Task: tune the share of Si replaced by Ge until Pd2Si (P-62m) has a density of 9.251 g/cm³, within 0.050 g/cm³. All runs are PBE in GPAW. The available settings are limited to 0, 33.3, 66.7 and 100 %, and the answer must be sought among these.

First run at 100 %: 10.265 g/cm³. Since the first run already used an extreme setting and its value was too high, the search can only move one way. 66.7 % is next and gives 9.870 g/cm³. The linear estimate says about 15 %. We ran the nearest available setting, 0 %, and got 9.222 g/cm³. This falls within the tolerance of the target, and the search ends after three runs.